Using r2SCAN in VASP, we searched for the biaxial strain in the (001) plane at which the mean nearest-neighbour distance of K2SnBr6 (Fm-3m) equalled 2.8624 Å within 0.0008 Å. Only -1.6, -0.8, 0, +0.8 and +1.6 % were open to calculation, so the answer had to be chosen from among these values.

A first run was made at 0 %. It gave 2.8703 Å. Given a value that was too high, and given that stretching a crystal usually moves its atoms apart, the search moved to −0.8 %. The calculation returned 2.8622 Å. With the result inside the tolerance around the target of 2.8624 Å, the search finished after two runs. Between the runs, interpolation gave about −0.780 % as the setting for exactly 2.8624 Å.